Using VASP with PBEsol, we search for the share of Y replaced by Lu at which the entropy at 298 K of YB2 (P6/mmm) comes to 15.2 J/(K·mol of atoms) within 0.1 J/(K·mol of atoms). Runs are only possible at the following settings: 0, 33.3, 66.7 and 100 %.

Our first run is at 33.3 % and gives 15.7 J/(K·mol of atoms). Since the result is too high and the direction is not yet known, a second run at 100 % is needed. It yields 16.6 J/(K·mol of atoms). The result went in the wrong direction. A run at 0 %, on the other side, gives 15.2 J/(K·mol of atoms). With the result inside the tolerance around the target of 15.2 J/(K·mol of atoms), the search is complete.